The target is a band gap of 2.041 eV for HfTi3O8 (P2/m), within 0.008 eV, and the setting to find is the biaxial strain in the (001) plane. The runs used RPBE in SIESTA 5.4.2. These values rest on structures relaxed with PBE. Runs are possible only at -2.4, -1.2, 0, +1.2 and +2.4 %.

Run one, at −1.2 %: 1.967 eV. The value lies below the target. To learn which way to go, a second run was made at −2.4 %, giving 2.043 eV. The result is within the tolerance. The search is finished after two runs. By interpolation, the exact target of 2.041 eV lies at about −2.37 %.